### Finding a target maximum zone-centre phonon frequency without LO shift among crystals of space group P4/mmm that contain oxygen

Which of 13 crystals of space group P4/mmm that contain oxygen has a maximum zone-centre phonon frequency without LO shift of 345.0 cm⁻¹, within 10.0 cm⁻¹? We calculate the maximum zone-centre phonon frequency without LO shift for one candidate at a time with MACE-MPA-0 in MACE.

The table below collects the bulk modulus of the candidates from earlier calculations.

| candidate | bulk modulus (GPa) |
|---|---|
| KRu2BiO6 | 160 |
| Zn2SO | 96 |
| CdPdO2 | 148 |
| SrCaCu2O4 | 113 |
| Ba3Hf2PbO9 | 134 |
| CaTiTeO2 | 78 |
| SrPbO2 | 85 |
| Ba2NbGaO6 | 136 |
| CaSn2PbO6 | 149 |
| Ba2HfTaO6 | 156 |
| BaSr2Nb3O9 | 166 |
| Ba2ZrTiO6 | 155 |
| CaZrSO2 | 77 |

For crystals of space group P4/mmm that contain oxygen, earlier results indicate that the bulk modulus and the maximum zone-centre phonon frequency without LO shift mostly rise together. The search therefore picks candidates by their bulk modulus. First, we calculate SrPbO2 and obtain 225.0 cm⁻¹. The result lies below the target. We move to a higher bulk modulus and take SrCaCu2O4 (113 GPa), which yields 523.5 cm⁻¹. We next calculate Zn2SO, whose bulk modulus of 96 GPa lies nearest to the estimate of about 96 GPa from a straight line through the last two results. It gives 340.6 cm⁻¹. That identifies the crystal in question, which ends the search after three runs.